The question is which of 16 crystals that contain indium has a band gap of 2.0 eV, within 0.1 eV. It is answered by calculating the band gap of the candidates one by one, with HSE06 in VASP. Before these calculations, the crystal structures had been relaxed with PBE. The following table lists the mean atomic mass of each candidate, which is already known.

| candidate | mean atomic mass (u) |
|---|---|
| AlIn2P3 (Imm2) | 58 |
| AlIn4P5 (I-4) | 64 |
| Al2In3Sb2As3 (R3m) | 87 |
| Al2In2SbAs2P (Pm) | 73 |
| GaIn2As2N (P3m1) | 77 |
| Sc5InN6 (C2/m) | 35 |
| Al3In2BN6 (P3m1) | 34 |
| ZnAlInS4 (R3m) | 48 |
| YScIn2N4 (Pmm2) | 52 |
| MgIn2SiO6 (P-6m2) | 38 |
| ScInSi2O7 (C2) | 30 |
| AgInTe2 (P-4m2) | 119 |
| GaIn3As2P2 (P-4m2) | 78 |
| Cs2InAuBr6 (I4/mmm) | 106 |
| AlInSbAs (Pm) | 85 |
| CaIn2AsP (P6_3mc) | 75 |

In earlier results for crystals that contain indium, crystals with a higher mean atomic mass mostly showed a smaller band gap. Candidates are therefore picked with this trend in mind.

First, ScInSi2O7 is calculated, and a value of 5.3 eV is found. The value is too high. The next candidate is therefore Cs2InAuBr6, whose mean atomic mass of 106 u is higher, and 1.7 eV is found for it. This result is too low, so a crystal with a lower mean atomic mass is chosen next: Al2In3Sb2As3, whose mean atomic mass is 87 u. It gives 0.0 eV. The result for Al2In3Sb2As3 has moved away from the target, against the rule of thumb. So mean atomic mass is not all that counts, and the search is continued. A lower mean atomic mass should bring the value up, so ZnAlInS4 is chosen, with 48 u. Its result is 2.3 eV. If a straight line is drawn through the last two results, the target is expected at a mean atomic mass of about 53 u. The closest candidate left is YScIn2N4 (52 u), for which 2.4 eV is obtained. The rule of thumb does not hold for YScIn2N4: its result has moved away from the target. Other factors besides mean atomic mass must play a part, and the search is continued. A higher mean atomic mass should bring the value down, so AlIn2P3 is chosen, with 58 u. Its result is 2.0 eV. The crystal that was sought has thus been found.